Adjusting the biaxial strain in the (0001) plane to reach a set mean nearest-neighbour distance in Mg3BiSb (P3m1)

To establish the biaxial strain in the (0001) plane that gives Mg3BiSb (P3m1) a mean nearest-neighbour distance of 2.9007 Å (tolerance 0.0030 Å), a series of PBEsol calculations was performed with VASP. Runs are available at -1.6, -0.8, 0, +0.8 and +1.6 % and at no other settings.

The first run was performed at 0 % and gave 2.9129 Å. The value obtained so far was too high. Since stretching a crystal usually moves its atoms apart, the next run used -1.6 %, which gave 2.8847 Å. The last two results, joined by a straight line, point to about -0.69 %. A calculation at the nearest available setting, -0.8 %, gave 2.8987 Å. The result is within the tolerance, and no further runs were needed. In total the search took three runs.